Mean nearest-neighbour distance of Si (diamond) as a function of shear strain between [110] and [001]

To locate the shear strain between [110] and [001] that brings the mean nearest-neighbour distance of Si (diamond) to 2.3508 Å (tolerance 0.0008 Å), we carried out a series of SevenNet-0 calculations with SevenNet 0.13.0. Calculations are available only at the following settings: 0, +1.12, +2.25 and +3.38 %.

An initial calculation at 0 % yields 2.3656 Å.

Since the initial calculation was performed at the extreme setting and already exceeded the target, the search could continue in one direction only. The setting +2.25 % was examined next and yielded 2.3550 Å.

A linear estimate from the last two results places the target near +3.1 %. At the closest available setting, +3.38 %, we obtain 2.3504 Å.

This lies within the tolerance of the target value, and the search therefore stops here.